Target: a density of 7.1 g/cm³ (tolerance 0.2 g/cm³) for TiAg3 (P6_3/mmc), to be reached by adjusting the share of Ag replaced by Al. Method HSE06, code unnamed. The choice of setting is restricted to 33.3, 50, 83.3 and 100 %.

Run 1, at 50 %: 6.3 g/cm³. This is under the target. A second point is needed to see which way to move, so the next run is at 100 %: 3.4 g/cm³.

A linear estimate from the last two runs puts the target near 36 %. The next run is at 33.3 %, the closest setting available, and gives 7.2 g/cm³. This matches the target within tolerance. Three runs in total.

All runs from the text above, in order of execution, are collected in the table below.

| share replaced (%) | density (g/cm³) |
|---|---|
| 50 | 6.3 |
| 100 | 3.4 |
| 33.3 | 7.2 |